I want the strain along [11-20] under uniaxial stress at which AlN (wurtzite) has a minimum direct gap of 5.48 eV, to within 0.01 eV. To find it, I run HSE06@PBE calculations in GPAW. The geometries come from a prior relaxation with PBEsol. The settings available to me are 0, +0.8, +1.6 and +2.4 %, and nothing in between.

The first run, at 0 %, gives 5.54 eV. Starting from the extreme setting gave a value that is too high, so I move inward to +0.8 %. The result is 5.48 eV. I am now within the tolerance of the target and stop after two runs.